### Finding the strain along [0001] under uniaxial stress that gives GaBP2 (P3m1) a desired uniaxial stress

For GaBP2 (P3m1), the strain along [0001] under uniaxial stress is sought at which its uniaxial stress comes to -2.98 GPa, within 0.60 GPa, by means of PBE calculations performed with VASP. Calculations are available only at -2, -1, +1 and +2 %, so the answer can be given only in terms of these settings.

The first setting tried is -2 %, which gives -5.89 GPa.
The value obtained so far is too low, and since more stretching needs more tensile stress, the next run was placed at -1 %, which gave -2.88 GPa.
The result is thus within the tolerance, which concludes the search after two runs.